Finding the pressure that gives Ti2AlCu (Cmmm) a chosen lattice parameter b

The task here is to find the pressure at which the lattice parameter b of Ti2AlCu (Cmmm) comes to 7.6531 Å, within 0.0050 Å. We answer it by calculation with r2SCAN in GPAW 26.7.0. Calculations are available only at the following settings: 0, 2, 4 and 6 GPa.

A first calculation at 0 GPa yields 7.7178 Å.
The value so far is too high. Since pressure usually shortens the lattice parameters, the next setting lies on the side that corrects this, and it is 4 GPa. It gives 7.6550 Å.
The result meets the target of 7.6531 Å within the tolerance, which ends the search after two runs.